### Effect of share of Si replaced by Sn on the shear modulus of Si (I4/mmm), with a target value in view

The aim is to find the share of Si replaced by Sn at which Si (I4/mmm) has a shear modulus of 29.1 GPa, to within 1.0 GPa. I use r2SCAN in the unnamed code. The settings I can compute are limited to 0, 25, 50, 75 and 100 %.

At 75 %, the result is 25.2 GPa. This is too low. A single run does not tell me the direction, so I add a run at 100 % and get 20.0 GPa. A linear estimate from the two latest runs gives about 56 %. The closest setting I can use is 50 %. It gives 32.2 GPa. I found no setting that works. The target of 29.1 GPa lies between the results for 50 % and 75 %, which are neighbours in the list, yet both miss the tolerance. Closest: 50 %, with 32.2 GPa. Linear interpolation puts the target near 61 %.